Which of 10 crystals that contain rhenium has a formation energy of -0.6904 eV/atom, within 0.0400 eV/atom? The formation energy is calculated with rev-vdW-DF2 in VASP, one candidate at a time.

For each candidate, the volume per atom is already available from earlier work. The table lists them.

| candidate | structure | volume per atom (Å³) |
|---|---|---|
| NbReTe2Se2 | P2/m | 22.849 |
| ReSnTe4 | P3m1 | 28.346 |
| ReWSe2S2 | Pm | 19.266 |
| ReWS4 | Cm | 17.776 |
| ReMoTe3S | P3m1 | 23.350 |
| TiReTe2S2 | P3m1 | 22.035 |
| ReWTe4 | P2_1/m | 25.730 |
| VReW2S8 | Imm2 | 17.581 |
| ReMoTe2SeS | P3m1 | 21.734 |
| TaNb2ReS8 | P2/m | 18.896 |

In previous results for crystals that contain rhenium, the formation energy is mostly higher when the volume per atom is larger. That trend guides which candidate to try.

First calculated: ReWSe2S2, giving -0.5577 eV/atom.

Too high, so a smaller volume per atom is wanted next. ReWS4, with 17.776 Å³, gives -0.6839 eV/atom.

The result is within the tolerance. This is the crystal we were searching for.